The biaxial strain in the (110) plane at which the mean nearest-neighbour distance of LuRu3C (Pm-3m) reaches 2.210 Å, within 0.001 Å, was determined by calculations with PBEsol in VASP. Calculations are restricted to the settings -2.4, -1.2, 0, +1.2 and +2.4 %, and no others can be run.

A value of 2.192 Å was obtained from the first run, at -1.2 %. The run so far gave a value that is too low, and stretching a crystal usually moves its atoms apart. This points towards +1.2 %, which was run next and gave 2.213 Å. With the target between the results at -1.2 % and +1.2 %, the run at 0 %, lying between these, was made next and gave 2.210 Å. This lies within the tolerance, and the search was stopped after three runs.

For reference, the runs are collected in the table below, in order of execution.

```
strain (%)  mean nearest-neighbour distance (Å)
-1.2                                      2.192
1.2                                       2.213
0                                         2.210
```